Sought is the strain along [0001] under uniaxial stress at which BaLiBi (P-62m) has a volume per atom of 32.434 Å³, within 0.010 Å³. Calculations with PBE+D3(BJ) in GPAW are used. The settings available for runs are limited to -1, 0, +1 and +2 %.

A first run is made at 0 %, giving 32.517 Å³. It is known that stretching a crystal usually gives it more volume. With the current value too high, −1 % was therefore chosen next, and 32.433 Å³ was obtained. Since the target is reached within the tolerance, the search is complete. From interpolation between the runs, about −0.99 % would give exactly 32.434 Å³.